The aim is the strain along [110] under uniaxial stress that brings the density of La2MnCoSi2 (P-4m2) to 6.35 g/cm³ within 0.01 g/cm³. The calculations use PBEsol in Quantum ESPRESSO 7.5. Calculations are available only at 0, +1.2, +2.4 and +3.6 %.

The calculation at 0 %, the starting point, gives 6.42 g/cm³.

The value so far is too high. Since stretching a crystal usually lowers its density, the next run used +1.2 %, which gave 6.39 g/cm³.

From the last two runs, a linear estimate puts the target at about +2.8 %. The closest available setting is +2.4 %, which gives 6.35 g/cm³.

This value falls within the tolerance, and no further runs are needed.